Which pressure puts the mean nearest-neighbour distance of LiGe2BiO6 (P4/mmm) at 1.999 Å, allowing 0.002 Å either way? Runs with PET-OMat-S in UPET provide the answer. Runs were possible at a fixed set of values, namely 0, 3, 6, 9 and 12 GPa.

The first run, at 0 GPa, gives 2.034 Å.

The result is too high. Basic physics says that pressure usually brings the atoms closer together. This makes 6 GPa the sensible next setting. It returns 2.012 Å.

A straight line through the last two runs reaches the target at about 9.5 GPa. The nearest available setting is 9 GPa, which gives 2.003 Å.

The last step went the right way, but not far enough. The next run goes further, to 12 GPa, and gives 1.994 Å.

The search ends without a match. Settings 9 GPa and 12 GPa are neighbours, and the target of 1.999 Å lies between their results. Neither result is within the tolerance, though. The closer of the two is 9 GPa, at 2.003 Å. A straight line between them would reach the target at about 10.3 GPa.

The table that follows sums up the runs, from first to last.

| pressure (GPa) | mean nearest-neighbour distance (Å) |
|---|---|
| 0 | 2.034 |
| 6 | 2.012 |
| 9 | 2.003 |
| 12 | 1.994 |